Using PET-OMat-S in UPET 0.3.1, we went through 11 crystals of space group P-62m that contain gallium one candidate at a time, looking for one with a shear modulus of 52 GPa, within 1 GPa. For reference, the table below lists the formation energy of each candidate, taken from earlier calculations.

```
candidate,formation energy (eV/atom)
GaNi6Si2,-0.438
Ga2Ni6P,-0.407
CrGaP,-0.055
Sc3Al3Ga2Ru,-0.649
Sc3Al3Ga2Pt,-0.829
Hf6Ga2Mo,-0.225
Sc3Al3Ga2Ir,-0.780
Zr6GaTe2,-0.605
HfZnGa,-0.263
Sc3Al3Ga2Ni,-0.671
Sc5GaN6,-1.576
```

Earlier work on crystals of space group P-62m that contain gallium shows that their formation energy and shear modulus mostly move in opposite directions: a higher formation energy tends to mean a lower shear modulus. This informs our choice.

1. For Sc3Al3Ga2Ni, the first candidate, we obtain 68 GPa.
2. This is too high, so we turn to a crystal with a higher formation energy: Hf6Ga2Mo, whose formation energy is -0.225 eV/atom. It gives 28 GPa.
3. Following a straight line through the previous two results, the target lies at a formation energy of about -0.493 eV/atom. We therefore take GaNi6Si2, whose formation energy of -0.438 eV/atom is closest among the rest, and obtain 75 GPa.
4. A straight line through the last two results puts the target at a formation energy of about -0.334 eV/atom. Of the candidates left, HfZnGa comes nearest, with -0.263 eV/atom, and it gives 52 GPa.

That result lies within the tolerance, which makes this crystal the one sought. The search took four runs in total.